# Matching a wanted transverse speed of sound within crystals that contain molybdenum

This search runs through 13 crystals that contain molybdenum one by one. It stops at a transverse speed of sound of 2.919 km/s, within 0.040 km/s. All calculations use EAM in LAMMPS 22 Jul 2025.

Each candidate has a volume per atom from earlier calculations. These are listed below.

```
candidate           volume per atom (Å³)
AlW2Mo (Imm2)                       16.3
Ta2Co9Mo (R3m)                      12.2
Ta2WMo2 (Fmmm)                      16.6
W2Mo5 (R-3m)                        15.8
Ta2W2Mo (Fmm2)                      16.6
Ta3Mo (Fm-3m)                       17.3
W3Mo5 (P2/m)                        15.8
W4Mo3 (I4/mmm)                      15.9
WMo (CsCl type)                     15.9
PtMo3 (Pm-3n)                       16.0
W6Mo (C2/m)                         15.9
TiPtMo2 (P4_2/mmc)                  16.4
Ta5Mo3 (R32)                        17.3
```

Earlier results cover crystals that contain molybdenum. In these, the transverse speed of sound is mostly lower where the volume per atom is larger. The search uses this as a guide. The opening candidate, AlW2Mo, yields 2.710 km/s. This undershoots. The search turns to W2Mo5, whose volume per atom is smaller at 15.8 Å³. The result is 3.231 km/s. A straight line through the last two results points to a volume per atom of roughly 16.1 Å³. Among those left, PtMo3 is nearest with 16.0 Å³. Its result is 2.912 km/s. This is the crystal that was looked for. The search took three runs.